This memo describes a search for the pressure at which Al2B3P2N3 (Cm) has a minimum direct gap of 1.38 eV, within 0.01 eV. Each run is a calculation with LDA in VASP 6.6.1. Before these calculations, the structures were relaxed with r2SCAN. Calculations can be run only at the following settings: 0, 5, 10, 15 and 20 GPa.

A first run at 0 GPa gives 1.51 eV.

The starting setting sat at the edge of what is available, and the value it produced is too high. That leaves only settings on one side. Running 5 GPa next gives 1.47 eV.

A straight line through the last two runs reaches the target at about 16.2 GPa. The nearest available setting is 15 GPa, which gives 1.38 eV.

The value falls within the tolerance of the target, which completes the search in three runs.